Among 8 crystals that contain nitrogen, which one has a minimum direct gap of 8.947 eV (within 0.100 eV)? We compute candidates singly with rSCAN in GPAW.

From earlier calculations we already know the mean nearest-neighbour distance of every candidate. The table collects these values.

| candidate | mean nearest-neighbour distance (Å) |
|---|---|
| BN (wurtzite) | 1.56 |
| ScN (zinc blende) | 2.10 |
| AlGa2N3 (I-4m2) | 1.93 |
| GaAlN2 (P3m1) | 1.91 |
| GaN (wurtzite) | 1.96 |
| InAlN2 (P3m1) | 1.95 |
| ScAlN2 (P4/mmm) | 2.15 |
| AlN (wurtzite) | 1.89 |

Among crystals that contain nitrogen, a larger mean nearest-neighbour distance mostly goes with a smaller minimum direct gap, according to earlier results. This guides our choice of candidates.

The search begins with ScAlN2 and obtains 1.130 eV. The value lies below the target, so the next candidate has a smaller mean nearest-neighbour distance: AlN at 1.89 Å, giving 4.951 eV. A linear estimate from the last two results suggests a mean nearest-neighbour distance of roughly 1.62 Å. The closest remaining candidate is BN (1.56 Å), which yields 9.012 eV. With this the target 8.947 eV is reached, and this crystal is our answer. The search uses three runs.